**Finding a wanted elastic constant C11 among crystals that contain nitrogen**

The aim is to find which of 10 crystals that contain nitrogen has an elastic constant C11 of 531 GPa, within 10 GPa. The elastic constant C11 is calculated with PBE in VASP, one candidate at a time. The following table summarizes the formation energy of the candidates, as obtained in earlier calculations.

| candidate | structure | formation energy (eV/atom) |
|---|---|---|
| Sc3GaN4 | P4/mmm | −1.40 |
| Zr5CN4 | I4/mmm | −1.61 |
| ScTi3N4 | Pm-3m | −1.76 |
| HfGeN2 | P4/mmm | −0.52 |
| YSc2GaN4 | P4/mmm | −1.30 |
| VWN2 | P-6m2 | −0.71 |
| Sc2GaN3 | I4/mmm | −1.23 |
| MgSnN2 | R3m | −0.23 |
| ScV2BrN2 | P-6m2 | −0.91 |
| Ni2CN | P4/mmm | 0.84 |

The choice is guided by earlier results for crystals that contain nitrogen, in which a higher formation energy was mostly accompanied by a lower elastic constant C11.

1. Starting with Sc3GaN4, the search obtains an elastic constant C11 of 398 GPa.
2. The result lies below the target, so the search turns to ScTi3N4, whose formation energy of −1.76 eV/atom is lower. Its calculated value is 537 GPa.

This is close enough to the target of 531 GPa, and the search among the crystals ends here.